This search looks for the pressure at which the density of GaInS2 (P-6m2) comes to 4.51 g/cm³, to within 0.01 g/cm³. PET-MAD-S 1.6+D3(BJ) calculations, run in UPET. We can compute at 0, 0.5, 1, 1.5 and 2 GPa, and at no setting in between.

Run 1: 0 GPa, result 4.34 g/cm³. As pressure raises the density, a value that is too low calls for a step toward 1 GPa. That run gives 4.46 g/cm³.

A straight line through the last two runs reaches the target near 1.42 GPa. Nearest available setting 1.5 GPa gives 4.51 g/cm³. That meets the target of 4.51 g/cm³ within tolerance. Search closed after three runs.